# Finding a crystal with a given density among crystals that contain titanium

Among 9 crystals that contain titanium, we looked for a density of 5.037 g/cm³, within 0.200 g/cm³. The density was computed with PBEsol in the unnamed code for one candidate at a time.

The table gives the mean atomic mass, known beforehand for all candidates.

| candidate | structure | mean atomic mass (u) |
|---|---|---|
| Ti2RuMoN2 | Imm2 | 53.5 |
| TiVMn2B2 | Fmm2 | 38.4 |
| TiCuRu2 | P4/mmm | 78.4 |
| TiGe | NiAs type | 60.2 |
| TiTaN2 | Cm | 64.2 |
| Ti2AlC | R3m | 33.7 |
| Ti2WMoSi4 | Pmm2 | 61.0 |
| Ti3Ta3Al2C4 | P-3m1 | 65.7 |
| Ti3CuAgP6TeO24 | R3 | 28.1 |

Among crystals that contain titanium, a higher mean atomic mass mostly goes with a higher density, according to earlier results. This trend guided the search. The first calculation, for TiTaN2, gives 8.622 g/cm³. To lower the result, we chose Ti2AlC, whose mean atomic mass is lower (33.7 u). This gives 4.107 g/cm³. A straight line through the last two results points to a mean atomic mass near 40.0 u. The nearest candidate left is TiVMn2B2 (38.4 u), and it gives 6.571 g/cm³. The search ended without a match. From the results so far and the search rule, the wanted crystal should have a mean atomic mass between 33.7 u and 38.4 u. None of the untried candidates lies in this range. The closest result was that of Ti2AlC, with 4.107 g/cm³.